**How a crystal with a target minimum direct gap is picked out from crystals that contain hafnium**

Here it is shown how one of 12 crystals that contain hafnium can be found with a minimum direct gap within 0.2 eV of 1.9 eV. Each calculation is made with HSE06@PBE in GPAW and covers a single candidate. Before these calculations, the crystal structures had been relaxed with PBE. The mean atomic mass of each candidate is already known and is listed in the following table.

```
candidate,structure,mean atomic mass (u)
BaSrZrHfO6,I-4,59.07
Ba2HfO4,I4/mmm,73.88
HfO2,Pca2_1,70.16
ZrHf3Se8,Pmm2,104.87
Hf2As2S,P-3m1,107.78
MgHf2O5,Cmcm,57.66
ZrHfO4,R-3m,55.62
Hf3SnO8,P4/mmm,65.18
ZrHfPb2O6,P4mm,78.01
ZrHfSe4,Pc,97.60
Hf2SiGeO8,I-4,48.81
HfSn3O8,Cmmm,55.22
```

Earlier results for crystals that contain hafnium show that those with a higher mean atomic mass mostly have a smaller minimum direct gap. This is used to guide the choice of the next candidate.

A value of 3.7 eV is obtained for ZrHfPb2O6, the first candidate. A higher mean atomic mass should bring the value down, so ZrHfSe4 is chosen, with 97.60 u. Its result is 1.9 eV. This crystal is therefore the one that was looked for, and the search is complete.